Which of 13 crystals that contain aluminium has a formation energy of -2.9442 eV/atom, within 0.0900 eV/atom? Candidates are calculated one after another with rSCAN, run in VASP 6.6.1.

For guidance, the already known mean atomic mass of every candidate is tabulated below.

| candidate | mean atomic mass (u) |
|---|---|
| AlGaBiN (Pmm2) | 80 |
| YAlN2 (P4/mmm) | 36 |
| Na2AlGaO4 (C2/m) | 26 |
| AlCu3 (P4/mmm) | 54 |
| AlGaAg2O4 (C2/m) | 47 |
| Al2NiPt (Heusler) | 77 |
| Al3GaAs2P2 (R3m) | 45 |
| TaAl10W (P312) | 53 |
| Al3Ga2As3P2 (R3m) | 51 |
| Hf3AlC (Pm-3m) | 115 |
| Al3Sb2As (Cmcm) | 67 |
| AlPO4 (P3_221) | 20 |
| AlMoN2 (P3m1) | 38 |

Among crystals that contain aluminium, a higher mean atomic mass has mostly gone with a higher formation energy in earlier results. The choice is guided by this.

A first calculation, for Al3Sb2As, gives -0.0887 eV/atom.

Above target, so the next candidate has a lower mean atomic mass: AlPO4 at 20 u, giving -2.9422 eV/atom.

The crystal sought has been found.